Which of these 11 films that contain boron has an ionisation energy of 5.43 eV, within 0.04 eV? We calculate the ionisation energy one candidate at a time with PBEsol in Quantum ESPRESSO 7.5. Earlier calculations give the band gap of each candidate. The table below lists them.

\begin{tabular}{lrrr}
\hline
candidate & crystal structure & film & band gap (eV) \\
\hline
GaBN2(11-20) & R3m & 8.6 Å & 2.12 \\
Mg3BN3(110) & P4/mmm & 4.4 Å & 0.98 \\
LiBO2(010) & P2\_1/c & 8.7 Å & 5.28 \\
Al2In2BAs5(010) & Cm & 7.9 Å & 0.84 \\
Al2BAs3(010) & – & 11 Å, As at the surface & 0.52 \\
B6As(0001) & R-3m & 7.9 Å & 1.30 \\
B4PN3(010) & Cm & 5.4 Å & 2.54 \\
AlB3N4(11-20) & P3m1 & 6.7 Å & 2.28 \\
Al2BP3(100) & I-4m2 & 7.2 Å & 0.16 \\
BAs(110) & zinc blende & 6.8 Å & 0.38 \\
AlBBiAs(11-20) & R3m & 3.9 Å & 1.05 \\
\hline
\end{tabular}

In earlier results for films that contain boron, the ionisation energy was mostly higher where the band gap was larger. This tells us which candidate to try next.

First up is B4PN3(010), which gives 5.71 eV. Since that is too high, we choose GaBN2(11-20), with a smaller band gap of 2.12 eV, and obtain 5.34 eV. A straight line through the last two results puts the target at a band gap of about 2.22 eV. The nearest remaining candidate is AlB3N4(11-20), at 2.28 eV, and it gives 5.42 eV. This is the crystal we were after, found after three runs.